# Finding a match for a given band gap in crystals that contain sodium

Task: find which of 11 crystals that contain sodium has a band gap of 3.488 eV, within 0.100 eV. The band gap is calculated for one candidate at a time, with SCAN in VASP. Mean nearest-neighbour distance for each candidate, known from earlier calculations:

\begin{tabular}{lrr}
\hline
candidate & structure & mean nearest-neighbour distance (Å) \\
\hline
NaGa2AgTe4 & I-4 & 2.6948 \\
KNaTe & half-Heusler & 3.3604 \\
NaTaO3 & R3c & 2.0035 \\
NaNO3 & R-3c & 1.4764 \\
Na2TeO3 & P-3 & 2.0538 \\
NaLi2Sb & Heusler & 2.9453 \\
NaYS2 & R-3m & 2.7822 \\
BaNa2SiS4 & I-42m & 2.4172 \\
KNa3Te2 & P-4m2 & 3.2172 \\
NaBi & P4/mmm & 3.3893 \\
Na6SbAsO8 & P23 & 1.9845 \\
\hline
\end{tabular}

Earlier results for crystals that contain sodium show that a larger mean nearest-neighbour distance mostly goes with a smaller band gap. This guides the choice.

Na6SbAsO8 is calculated first and gives 3.207 eV. The result is below target. We move to a smaller mean nearest-neighbour distance and pick NaNO3 (1.4764 Å). Result: 3.516 eV. This is the crystal that was looked for. The search ends after two runs.